**Locating a crystal with a specified minimum direct gap among films with (100) faces**

Calculations with PBEsol in VASP 6.6.1 were made, one candidate at a time, to find which of 15 films with (100) faces reached a minimum direct gap of 2.416 eV, within 0.100 eV. The table below lists the mean nearest-neighbour distance of the candidates, as obtained in earlier calculations.

| candidate | crystal structure | film | mean nearest-neighbour distance (Å) |
|---|---|---|---|
| Sn2SeS(100) | Pmn2_1 | 8.2 Å | 2.624 |
| HfSnO4(100) | Cmmm | 13.5 Å | 2.022 |
| LaCuTeO(100) | P4/nmm | 10.3 Å | 2.415 |
| Si2CN4(100) | Aea2 | 8.3 Å | 1.478 |
| CsCNO(100) | Pnma | 11.7 Å | 1.670 |
| SrZnAsF(100) | P4/nmm | 6.1 Å | 2.412 |
| Mg5ZnO6(100) | C2/m | 12.7 Å | 2.098 |
| GaB2N3(100) | Imm2 | 8.2 Å | 1.585 |
| Al5As4P(100) | I-4m2 | 4.0 Å | 2.372 |
| Hg5TeSe4(100) | I-4m2 | 6.6 Å | 2.635 |
| MgZn2S3(100) | I-4m2 | 5.8 Å | 2.303 |
| NaNO2(100) | Imm2 | 7.1 Å | 1.540 |
| Cd5TeSe2S2(100) | Imm2 | 4.3 Å | 2.522 |
| Sr2ZrTiO6(100) | I4/m | 8.4 Å | 2.043 |
| Al5AsP4(100) | I-4 | 8.7 Å | 2.355 |

In selecting candidates, I relied on the trend found earlier for films with (100) faces: those with a larger mean nearest-neighbour distance mostly showed a smaller minimum direct gap.

First, LaCuTeO(100) was calculated, with a result of 1.117 eV.

To bring the value up, the search moved to a smaller mean nearest-neighbour distance: Sr2ZrTiO6(100), with 2.043 Å, gave 2.945 eV.

A linear estimate from the last two results put the target near a mean nearest-neighbour distance of 2.151 Å. The closest remaining candidate was Mg5ZnO6(100) (2.098 Å), which gave 3.360 eV.

Against the rule of thumb, the result for Mg5ZnO6(100) lay further from the target than before. The mean nearest-neighbour distance therefore did not account for everything, and the search proceeded. Since the result was too high, the next candidate was chosen with a larger mean nearest-neighbour distance. This was SrZnAsF(100) (2.412 Å), which gave 0.718 eV.

A straight line through the last two results placed the target at a mean nearest-neighbour distance of about 2.210 Å. Of the remaining candidates, MgZn2S3(100) came nearest, with 2.303 Å, and gave 2.510 eV.

This crystal met the target within the tolerance, which concluded the search after five runs.